The ionisation energy of In8Te2Se5S (single layer) was to be brought to 5.84 eV, within 0.01 eV, by choosing the strain along the line at right angles to a shortest lattice vector under uniaxial stress. Each run used PBEsol in VASP. Runs were possible only at -3, -1.5, 0, +1.5 and +3 %.

A first calculation at 0 % returned 5.82 eV.

Since the result was too low and the direction was not yet known, a run at +3 % was added. It returned 5.75 eV.

The last two results, joined by a straight line, pointed to about −0.9 %. The nearest setting was −1.5 %, which gave 5.85 eV.

This met the target: at −1.5 % the result was 5.85 eV, after three runs.

Below is the full sequence of runs, given in the order they were performed.

| strain (%) | ionisation energy (eV) |
|---|---|
| 0 | 5.82 |
| 3 | 5.75 |
| −1.5 | 5.85 |